**A crystal with a chosen Debye temperature among crystals of three elements**

We search 12 crystals of three elements for one with a Debye temperature of 167.06 K within 20.00 K, calculating the Debye temperature with r2SCAN in the unnamed plane-wave code for one candidate at a time.

We collect the volume per atom of the candidates, taken from earlier calculations, in the following table.

<table>
<tr><th>candidate</th><th>volume per atom (Å³)</th></tr>
<tr><td>Sc2ZnO4 (spinel)</td><td>11.9</td></tr>
<tr><td>CsRb3H4 (Pm-3m)</td><td>28.6</td></tr>
<tr><td>Cu2PtRh (I4/mmm)</td><td>13.1</td></tr>
<tr><td>PdPtGe (I-4m2)</td><td>16.5</td></tr>
<tr><td>GaInP2 (Cm)</td><td>22.9</td></tr>
<tr><td>Hf4CN3 (Pm-3m)</td><td>11.8</td></tr>
<tr><td>TaWMo2 (F-43m)</td><td>16.2</td></tr>
<tr><td>LiCo2Sn (Heusler)</td><td>12.7</td></tr>
<tr><td>BaNb2O6 (P-31m)</td><td>15.6</td></tr>
<tr><td>SrCaTe2 (P4/mmm)</td><td>35.2</td></tr>
<tr><td>KBiO2 (R-3m)</td><td>17.4</td></tr>
<tr><td>Zr2CN (P4/mmm)</td><td>12.6</td></tr>
</table>

Earlier results for crystals of three elements show that those with a larger volume per atom mostly have a lower Debye temperature, and this trend guides the choice among the candidates.

The search begins with Hf4CN3, which yields 531.71 K.

Being above the target, this points to a crystal with a larger volume per atom, and CsRb3H4, at 28.6 Å³, yields 180.00 K.

This crystal meets the requirement, and no further candidates need checking.